**Screening crystals of space group Pmm2 by Debye temperature**

Target: a Debye temperature of 208.7 K, tolerance 10.0 K, among 10 crystals of space group Pmm2. The calculations use PET-OMat-S in UPET 0.3.1 and treat one candidate at a time.

From earlier calculations, the candidates have the following mean nearest-neighbour distances:

| candidate | mean nearest-neighbour distance (Å) |
|---|---|
| CoCuRu2 | 2.590 |
| AlGaSbP | 2.491 |
| TaVNi6 | 2.482 |
| In3Ni6CuAu2 | 2.527 |
| Ti3MoSi4 | 2.615 |
| TaCrN2 | 2.131 |
| MnNi4Pt2Ru | 2.572 |
| In4Sb2AsP | 2.731 |
| Cu5AgSn2 | 2.667 |
| AlGaIn2Sb4 | 2.753 |

For crystals of space group Pmm2, earlier results link a larger mean nearest-neighbour distance to a lower Debye temperature in most cases. The search uses this to pick candidates. The candidate Ti3MoSi4 goes first and gives 484.4 K. Since the value is too high, we choose AlGaIn2Sb4, whose mean nearest-neighbour distance is larger at 2.753 Å. Its result is 213.2 K. The value falls within the tolerance, which makes this the crystal the search looks for.